It was to be determined at which biaxial strain in the (001) plane the density of HfNbC2 (P4/mmm) comes to 9.58 g/cm³ within 0.04 g/cm³. Calculations were performed with UPET at the PET-OMat-S level. Only the settings 0, +1.5, +3 and +4.5 % can be used for the runs.

Initially, 0 % was used, and 10.28 g/cm³ was obtained. So far the result is too high. It is known that stretching a crystal usually lowers its density. Accordingly, +1.5 % is chosen as the next setting, and 10.04 g/cm³ is obtained. A straight line through the last two runs reaches the target at about +4.4 %. The nearest available setting, +4.5 %, was used next and gave 9.57 g/cm³. The value of 9.57 g/cm³ at +4.5 % satisfies the target. The search was ended after three runs.